### Among crystals that contain indium, a crystal with the wanted minimum direct gap

One candidate at a time, RPBE calculations in Quantum ESPRESSO 7.5 give the minimum direct gap of 9 crystals that contain indium, with the aim of reaching 1.24 eV within 0.08 eV. The crystal structures had been relaxed with PBE before these calculations. The candidates are listed below together with their known mean atomic masses.

| candidate | structure | mean atomic mass (u) |
|---|---|---|
| AlGa2InO6 | Cm | 37.7 |
| Al5InSb6 | P31m | 81.7 |
| Al3In5O12 | P1 | 42.4 |
| AlIn2N3 | I-4m2 | 49.8 |
| GaInBi2O6 | P-6m2 | 69.8 |
| ScGa2InO6 | R3 | 39.5 |
| AlIn2As3 | I-4m2 | 80.2 |
| AlIn2P3 | I-4m2 | 58.3 |
| Sc2GaInO6 | P-6m2 | 37.0 |

Since earlier results for crystals that contain indium show that those with a higher mean atomic mass mostly have a smaller minimum direct gap, the mean atomic mass of each candidate offered a guide to where its minimum direct gap would lie.

The first candidate is AlIn2As3, and its minimum direct gap comes out as 0.21 eV. With the value too low, a candidate with a lower mean atomic mass follows. AlIn2P3, whose mean atomic mass is 58.3 u, gives 1.24 eV. With this, the search has found the crystal it was looking for after two runs.